This memo reports a search among 11 point defects in crystals that contain selenium for one with a change in volume per atom of −2.7 %, to within 0.2 %. Candidates are calculated one after another with r2SCAN using VASP. Known values of the distance to the site's neighbours, from earlier calculations, are as follows.

| candidate | crystal structure | defect | mean distance to neighbours (Å) |
|---|---|---|---|
| Ga3AgAs2Se2 | P-4m2 | Al-doped, cell of 32 atoms | 2.4336 |
| Zn2SeS | I-42m | 25% P | 2.3224 |
| MgScSe2I | I-4m2 | Ti-doped, cell of 25 atoms | 2.4869 |
| Nb4GaSe8 | F-43m | 3.12% Te | 2.7289 |
| YSe | rock salt | Te-doped, cell of 32 atoms | 3.0292 |
| In2TeSe | R-3m | Cl-doped, cell of 28 atoms | 3.1098 |
| Cd4SeS3 | P3m1 | 25% Au | 2.4835 |
| Pb5Se4S | R-3m | Al-doped, cell of 30 atoms | 2.6632 |
| Sc2SeO2 | I4/mmm | I-doped, cell of 25 atoms | 3.4002 |
| ZnCd5Te5Se | P3m1 | As-doped, cell of 36 atoms | 2.5884 |
| CdSe | wurtzite | 5.56% Be | 2.3052 |

As earlier results for point defects in crystals that contain selenium show, a larger distance to the site's neighbours usually means a larger change in volume per atom. Candidates are chosen with this in mind.

Ti-doped MgScSe2I was calculated first and gives −0.9 %. Next, CdSe with 5.56% Be, picked for its smaller distance to the site's neighbours of 2.3052 Å because the last value was too high. It returns −2.7 %. That matches the target of −2.7 %, and the search ends after two runs.